Here I try to find, out of 10 crystals of space group Pm, one whose mean nearest-neighbour distance is 2.541 Å within 0.030 Å. Each candidate is calculated separately with LDA in GPAW.

The table gives the known mean atomic mass of each candidate.

```
candidate    mean atomic mass (u)
Mg4Te2SeS                    57.9
CoNi3Si3Ge                   49.0
Al3InP4                      40.0
NiCu2Sn                      76.1
Al3InAs4                     61.9
AlGa4In3As8                  78.1
Al3InAs3P                    56.4
Al2GaInN4                    36.8
Si2GeN4                      26.4
Al3InN4                      31.5
```

Among crystals of space group Pm, those with a higher mean atomic mass have mostly shown a larger mean nearest-neighbour distance in earlier results. I relied on this when selecting candidates.

1. Al3InP4 comes first, and its mean nearest-neighbour distance is 2.367 Å.
2. Too low, so next comes CoNi3Si3Ge with a higher mean atomic mass of 49.0 u, giving 2.253 Å.
3. The result for CoNi3Si3Ge moved away from the target, against the rule of thumb, so the mean atomic mass is not all that counts. I continue the search. Since the value is below the target, I choose Al3InAs4, whose mean atomic mass is higher at 61.9 u. Its result is 2.453 Å.
4. To bring the value up, I pick NiCu2Sn, with a higher mean atomic mass (76.1 u), and get 2.548 Å.

So this crystal is the one I was looking for, found after four runs.